### Finding the biaxial strain in the (10-10) plane that gives CdTe (wurtzite) the wanted minimum direct gap

For CdTe (wurtzite), we search for the biaxial strain in the (10-10) plane that gives a minimum direct gap of 1.213 eV, within 0.003 eV. Each run uses r2SCAN in VASP 6.6.1. Only -1.6, -0.8, 0, +0.8 and +1.6 % are available as settings for the runs.

We begin with -1.6 %, which gives 1.220 eV. Our first run sits at an extreme setting, and its value comes out too high. Only settings on one side remain, so we try 0 % next, which gives 1.201 eV. From the last two runs, a linear estimate gives about -1.01 %. The nearest setting we can use is -0.8 %, and it gives 1.213 eV. That is close enough to the target of 1.213 eV, and the search ends.